Finding a chosen Young's modulus in one of the crystals of space group Pm

Goal: find among 14 crystals of space group Pm one with a Young's modulus of 51 GPa within 6 GPa. Candidates are calculated one after another using MACE-MPA-0+D3(BJ) in MACE. Earlier calculations give the volume per atom for every candidate. These values are listed here.

```
candidate       volume per atom (Å³)
W3MoTeSe3S4                     19.7
Zr3HfO8                         12.1
Na2Sb2TeSe3                     26.4
GaIn5As5P                       27.2
Al3GaIn4As2P6                   23.5
HfSn3Se3S5                      23.2
MgZn2GaInO6                     12.1
Zn3BeCd4S8                      21.4
SiGe4SnN8                       12.8
Al5Ga2InTe3Se5                  27.4
ZrZnAl2N4                       12.0
Mo4Te6SeS                       23.2
Ba2SeSO6                        17.2
TiSi8SnC10                      11.1
```

For crystals of space group Pm, earlier results link volume per atom and Young's modulus. A larger volume per atom mostly means a lower Young's modulus. The next candidate is chosen on that basis. Zr3HfO8 is calculated first. It gives 206 GPa. That is too high. Next comes a crystal with a larger volume per atom: Al3GaIn4As2P6, at 23.5 Å³. It gives 77 GPa. Linear estimate from the last two results: volume per atom of about 25.8 Å³. Nearest remaining candidate: Na2Sb2TeSe3, 26.4 Å³. Result: 51 GPa. This is the crystal the search was for. The search ends.